At what biaxial strain in the (10-10) plane does the density of TiC (P6_3/mmc) reach 4.17 g/cm³, within 0.01 g/cm³? Calculations with PET-OMat-S in UPET 0.3.1 were used to find out. Bear in mind that we can only look at -2, -1, 0, +1 and +2 %, since those are the settings for which runs can be done here.

A first calculation at 0 % yields 4.08 g/cm³.

The value so far is too low. Since stretching a crystal usually lowers its density, the next setting to try is −1 %, which gives 4.12 g/cm³.

A straight-line estimate through the last two runs lands at about −2.2 %. Since −2 % is the nearest available setting, that was run next, giving 4.17 g/cm³.

That meets the target within the tolerance, which ends the search after three runs.

The table below lists every run described above, in the order in which they were made.

```
strain (%)  density (g/cm³)
0                      4.08
−1                     4.12
−2                     4.17
```